**The lattice parameter a of HfTaC2 (P4/mmm) as a function of pressure**

At what pressure would the lattice parameter a of HfTaC2 (P4/mmm) reach 3.1668 Å, within 0.0030 Å? Calculations with r2SCAN in VASP were used to find out. Only a fixed set of settings was available for the simulations: 0, 5, 10, 15 and 20 GPa.

At 5 GPa, the starting point, the result was 3.1987 Å. With the current value too high, the search drew on a basic fact: pressure usually shortens the lattice parameters. Following it, the next run was made at 10 GPa and gave 3.1822 Å.

The last two runs, joined by a straight line, pointed to roughly 14.7 GPa. At 15 GPa, the closest setting on offer, the result was 3.1668 Å. The value was within the tolerance of the target, which ended the search after three runs.

The table that follows records all the runs in the order they took place.

| pressure (GPa) | a (Å) |
|---|---|
| 5 | 3.1987 |
| 10 | 3.1822 |
| 15 | 3.1668 |